Our question is which of 16 crystals with the Heusler structure has a minimum optical phonon frequency equal to 112.45 cm⁻¹, within a tolerance of 7.00 cm⁻¹. We answer it by calculating one candidate at a time, with PET-OMat-S in UPET.

The following table gives the mean nearest-neighbour distance for every candidate. These values were obtained in earlier calculations.

```json
[
  {"candidate": "MnPt2Sn", "mean nearest-neighbour distance (Å)": 2.79},
  {"candidate": "Sc2ZnPd", "mean nearest-neighbour distance (Å)": 2.89},
  {"candidate": "La2MgTl", "mean nearest-neighbour distance (Å)": 3.44},
  {"candidate": "MnAg2Si", "mean nearest-neighbour distance (Å)": 2.76},
  {"candidate": "MgZn2Au", "mean nearest-neighbour distance (Å)": 2.76},
  {"candidate": "CrCo2Si", "mean nearest-neighbour distance (Å)": 2.44},
  {"candidate": "InNi2Ag", "mean nearest-neighbour distance (Å)": 2.67},
  {"candidate": "VCo2Pb", "mean nearest-neighbour distance (Å)": 2.66},
  {"candidate": "TiV2W", "mean nearest-neighbour distance (Å)": 2.68},
  {"candidate": "Li2TiAl", "mean nearest-neighbour distance (Å)": 2.68},
  {"candidate": "InAg2Au", "mean nearest-neighbour distance (Å)": 2.91},
  {"candidate": "YTlAu2", "mean nearest-neighbour distance (Å)": 3.08},
  {"candidate": "Al2CoAg", "mean nearest-neighbour distance (Å)": 2.63},
  {"candidate": "MnCo2Ge", "mean nearest-neighbour distance (Å)": 2.48},
  {"candidate": "MnNi2Hg", "mean nearest-neighbour distance (Å)": 2.63},
  {"candidate": "Al2CoRu", "mean nearest-neighbour distance (Å)": 2.54}
]
```

To choose among the candidates, we can draw on earlier results for crystals with the Heusler structure. In these, crystals with a larger mean nearest-neighbour distance mostly have a lower minimum optical phonon frequency. A first calculation is made for MnCo2Ge. The result is 213.81 cm⁻¹. The result exceeds the target. Following the rule of thumb, we move to a larger mean nearest-neighbour distance and calculate InAg2Au, whose mean nearest-neighbour distance is 2.91 Å. The result is 83.36 cm⁻¹. A linear estimate from the last two results suggests a mean nearest-neighbour distance of roughly 2.81 Å. Among those left, MnPt2Sn is the nearest, at 2.79 Å. Its result is 47.55 cm⁻¹. The result for MnPt2Sn has moved away from the target, contrary to the rule of thumb. This shows that the mean nearest-neighbour distance is not the only factor that matters. Since the value is too low, the next candidate should have a smaller mean nearest-neighbour distance. We take Al2CoRu (2.54 Å) and find 209.29 cm⁻¹. Since the value is too high, the next candidate should have a larger mean nearest-neighbour distance. We take MnAg2Si (2.76 Å) and find 108.89 cm⁻¹. This is the crystal we were looking for, and the search ends here after five runs.